At which share of Se replaced by Te does the lattice parameter a of TiSe3 (P2_1/m) equal 5.5044 Å, within 0.0200 Å? Calculations with r2SCAN+D3(BJ) in GPAW 26.7.0 settle it. The search is limited to 0, 33.3, 50, 83.3 and 100 %. Runs cannot be made at any other setting.

The search starts at 0 %. The result is 5.3040 Å.

Run one sat at the edge of the available settings. It came out too low. The remaining candidates all lie on one side. Next is 50 %. Its value is 5.5147 Å. The target is met. The search ends here, after two runs.